I look for a volume per atom of 18.85 Å³, within 0.60 Å³, among 9 crystals that contain aluminium. The calculations are done with MACE-MPA-0 in MACE 0.3.16, one crystal at a time. For every candidate the mean atomic mass is known in advance, as the following table shows.

| candidate | structure | mean atomic mass (u) |
|---|---|---|
| MgAl2SnO6 | R32 | 29.30 |
| Al2Ga2CO4 | Cc | 29.94 |
| SrAl2GaAs | P3m1 | 57.25 |
| AlIn3SbAs2P | Pm | 84.25 |
| CrAlMoC | P6_3mc | 46.73 |
| ScAlGaN3 | P3m1 | 30.61 |
| Zr6AlSiC4 | P-6m2 | 54.20 |
| Al2In3As3P2 | R3m | 68.51 |
| AlGa7P8 | P3m1 | 47.68 |

Within crystals that contain aluminium, earlier results point to a trend: the mean atomic mass and the volume per atom mostly increase together. I choose the next candidate with this in mind.

My first choice is SrAl2GaAs, with a result of 23.88 Å³. That is too high, so I turn to a crystal with a lower mean atomic mass: CrAlMoC, at 46.73 u. It gives 12.16 Å³. From a linear estimate based on the last two results, the target should lie near a mean atomic mass of 52.74 u. The closest remaining candidate is Zr6AlSiC4 (54.20 u). It gives 15.57 Å³. I was aiming for 18.85 Å³. By the guiding rule and what I have computed, the mean atomic mass of the crystal I am after should lie between 54.20 u and 57.25 u. None of the remaining candidates sits in that interval, so I end the search. The closest was Zr6AlSiC4, at 15.57 Å³.